# Density of states near the Fermi level of MoSi2 (I4/mmm) as a function of thickness of a film with (001) faces

The question is which thickness of a film with (001) faces gives MoSi2 (I4/mmm) a density of states near the Fermi level of 0.479 states/eV per atom, allowing 0.050 states/eV per atom. It is settled by LDA calculations in CP2K 2026.2. The geometries used here come from an earlier relaxation with PBEsol. Of all possible settings, only 3.9, 7.8, 11.7 and 15.7 Å are covered by calculations.

The search begins at 3.9 Å, with a result of 1.203 states/eV per atom. Too high a value at the very first setting, which lies at one end of the range, leaves settings on one side only. Of these, 7.8 Å is tried next and gives 0.472 states/eV per atom. Here the result is close enough to 0.479 states/eV per atom to fall within the tolerance, which ends the search.